**Biaxial strain in the (001) plane as a control on the in-plane stress of MoAs (I4_1md)**

Goal: an in-plane stress of 1.665 GPa for MoAs (I4_1md), within 0.300 GPa, by choice of biaxial strain in the (001) plane. The runs are done with PBEsol in VASP. Only the settings -1, -0.5, +0.5 and +1 % are available for runs.

At -1 %, the first calculation yields -3.350 GPa. The value so far is too low. Since more stretching needs more tensile stress, the next run uses +0.5 %. It gives 1.614 GPa. This falls within the tolerance. The search is complete after two runs.